# Required pressure for a given minimum direct gap of Al4In3As4P3 (R3m)

Goal: find the pressure that brings the minimum direct gap of Al4In3As4P3 (R3m) to 1.560 eV within 0.010 eV, using r2SCAN calculations in VASP. All structures used here had already been relaxed with PBEsol. Runs are available only at 0, 1.5, 3 and 4.5 GPa.

A first calculation at 0 GPa yields 1.361 eV. I began at one end of the available settings. The value was too low, so the only settings left to try were on one side, and I continued with 3 GPa. It gave 1.560 eV. This value is acceptable, and I stopped the search.